A formation energy of −1.2598 eV/atom, within 0.0400 eV/atom, is sought among 9 crystals that contain sulfur. Candidates are calculated one after another with PET-OMAD-S in UPET 0.3.1. The table lists the candidates with their known mean atomic mass.

<table>
<tr><th>candidate</th><th>mean atomic mass (u)</th></tr>
<tr><td>ScSbS2 (C2/c)</td><td>58</td></tr>
<tr><td>LaSc2S4I (P4/mmm)</td><td>60</td></tr>
<tr><td>Sn4Se3S (Pmmm)</td><td>93</td></tr>
<tr><td>HgSnTeS (R3m)</td><td>120</td></tr>
<tr><td>Ca2Ag3AuSi2S8 (P2)</td><td>57</td></tr>
<tr><td>MgAg2SnS4 (I-42m)</td><td>61</td></tr>
<tr><td>NaSbS3 (R3c)</td><td>48</td></tr>
<tr><td>Zn3CdSe3S (R3m)</td><td>72</td></tr>
<tr><td>Mg6TeSe2S3 (Cm)</td><td>44</td></tr>
</table>

For crystals that contain sulfur, earlier results link a higher mean atomic mass with a higher formation energy in most cases. The choice of the next candidate followed this rule.

The first candidate is ScSbS2. Its formation energy is −1.2015 eV/atom. This exceeds the target. NaSbS3 is chosen next, since its mean atomic mass of 48 u is lower. The result is −0.3033 eV/atom. The value for NaSbS3 moved away from the target, against expectation. The mean atomic mass is therefore not the whole story. The search goes on. A candidate with a lower mean atomic mass should bring the value down. The next one is Mg6TeSe2S3, whose mean atomic mass is 44 u, and it gives −1.2370 eV/atom. This crystal is therefore the one sought.